Using VASP 6.6.1 and rev-vdW-DF2, we sought the biaxial strain in the (0001) plane at which the strain normal to the plane of BN (P6_3/mmc) comes to -0.3 %, with a tolerance of 0.1 %. No setting other than -3, -1.5, +1.5 and +3 % can be run.

First result: 0.2 %, at +1.5 %. The value is too high. With only one point, the direction is unclear, so we try -3 %, which gives -0.6 %. A linear estimate from the last two runs puts the target at about -1.3 %, so we run the closest setting, -1.5 %, and get -0.3 %. This lies close enough to the target of -0.3 %, and the search is complete after three runs.